### Matching a target volume per atom in NbW2Mo3 (C2/m) through the biaxial strain in the (010) plane

Here the goal is a volume per atom of 15.98 Å³ for NbW2Mo3 (C2/m), within 0.03 Å³, and the setting to vary is biaxial strain in the (010) plane. All runs use PET-MAD-S 1.6 in UPET. Settings other than -1.6, -0.8, 0, +0.8 and +1.6 % could not be run, so only those values are covered.

A first run at +1.6 % yields 16.46 Å³. The value so far is too high. Since stretching a crystal usually gives it more volume, the next setting to try is +0.8 %, which gave 16.31 Å³. From a linear estimate through the last two runs, the target should be near -0.96 %. The closest available setting, -0.8 %, gives 16.00 Å³. That is within tolerance of the target, so the search stops here.